The target is a change in volume per atom of -5.2 % for Li2NbOsS6 (R-3), within 0.3 %. The setting to vary is the pressure. Each run uses PBEsol in VASP 6.6.1. We can run the calculation at 2, 4, 6 and 8 GPa, and at no other setting.

We start at 2 GPa. The result is -2.8 %. An extreme setting was tried first. The value there is too high. Only one direction is left open. Setting 6 GPa is run next. It yields -7.5 %. The linear estimate from the last two runs is about 4.0 GPa. We run the nearest setting, 4 GPa. The result is -5.3 %. The result is close enough to -5.2 %. No further run is needed.